Using the unnamed code with PBE, we search for the biaxial strain in the (001) plane that brings the minimum direct gap of Sc5InN6 (P2/m) to 0.500 eV within 0.004 eV. Calculations are available only at 0, +0.8, +1.6 and +2.4 %.

A first calculation at +2.4 % yields 0.467 eV. The opening run at an extreme setting came out too low, which leaves settings on one side only. At +1.6 %, the value is 0.502 eV.

This meets the target of 0.500 eV within tolerance, ending the search after two runs. Between the runs, interpolation gives about +1.646 % for exactly 0.500 eV.